Task: among 8 crystals that contain sulfur, find one with a minimum direct gap of 0.398 eV ± 0.060 eV. Each candidate is calculated separately with PBEsol in VASP. All crystal structures had been relaxed with PBE before these calculations. The mean atomic mass of each candidate, known beforehand, is listed below.

| candidate | structure | mean atomic mass (u) |
|---|---|---|
| BiSbTe2S | C2/m | 124 |
| LiPS3 | C2/m | 27 |
| HfSn3S8 | R-3m | 66 |
| ZrHfS4 | Pmmn | 66 |
| TiS2 | Pca2_1 | 37 |
| Au2BiSbS4 | Cc | 107 |
| AuBS2 | I-42d | 68 |
| Mg6ZnS7 | R-3m | 31 |

Among crystals that contain sulfur, a higher mean atomic mass has mostly gone with a smaller minimum direct gap in earlier results, and the search uses this.

We start with TiS2 and obtain 0.461 eV. Too high, so next comes a crystal with a higher mean atomic mass: HfSn3S8, at 66 u. It gives 0.718 eV. Against the rule of thumb, the value for HfSn3S8 is further from the target. The mean atomic mass is clearly not the whole story. Since that is too high, AuBS2, with a higher mean atomic mass of 68 u, is next. Result: 1.451 eV. AuBS2 gives a result further from the target than its mean atomic mass would suggest. The mean atomic mass is not all that counts, and the search goes on. Since that is too high, BiSbTe2S, with a higher mean atomic mass of 124 u, is next. Result: 0.388 eV. The crystal fits the target 0.398 eV. The search is finished.